The aim is to find the strain along [100] under uniaxial stress at which the band gap of SiGeO4 (Cmmm) reaches 5.429 eV, within 0.010 eV. This is determined by calculations with G0W0@PBE in VASP. The crystal structures were relaxed beforehand with PBEsol, a different method from the one used for these values. Calculations can be carried out only at the following settings: -1.6, -0.8, 0, +0.8 and +1.6 %.

The search begins at 0 %, where the result is 5.551 eV.

With the value too high and the trend unknown, the next run is placed at +1.6 %, giving 5.432 eV.

This satisfies the tolerance. In total the search comprised two runs.